# Tuning the band gap of Al2GaAs2P (Imm2) by biaxial strain in the (100) plane

I wanted to find the biaxial strain in the (100) plane at which Al2GaAs2P (Imm2) had a band gap of 1.71 eV, to within 0.03 eV, and ran r2SCAN calculations in VASP to find it. The set of settings open to calculation was -3, -2, -1 and 0 %, and nothing else.

My first run was at -3 %. It gave 1.27 eV. The result from the first run, made at an end setting, was too low. Because no setting existed past that end, the search could only continue in one direction, and -1 % gave 1.72 eV. Since that was close enough to 1.71 eV, no further runs were needed.